# Progress report: searching crystals of space group Pmn2_1 for a given transverse speed of sound

I have 11 crystals of space group Pmn2_1 to choose from, and I want one with a transverse speed of sound of 1.94 km/s within 0.08 km/s. I compute the transverse speed of sound for one candidate at a time, with PBEsol in VASP 6.6.1.

The table below gives the mean nearest-neighbour distance of each candidate, as known from earlier calculations.

```
candidate  mean nearest-neighbour distance (Å)
AlGaPN                                    2.02
Al2SeS                                    2.37
InHO2                                     1.43
Al2SbAs                                   2.51
Ga2AsCl                                   2.43
Ga2SbAs                                   2.50
In2PBr                                    2.63
Pb2SeS                                    2.95
CdTeO4                                    1.90
TiWN                                      2.06
GaBSbN                                    1.84
```

Earlier results for crystals of space group Pmn2_1 show that those with a larger mean nearest-neighbour distance mostly have a lower transverse speed of sound, and I used this to guide my choice.

Starting with TiWN, I get 3.66 km/s for the transverse speed of sound.

Above target, so the next candidate is Pb2SeS, with a larger mean nearest-neighbour distance of 2.95 Å. It gives 1.93 km/s.

This crystal is the one that matches the target of 1.94 km/s, so the search is complete.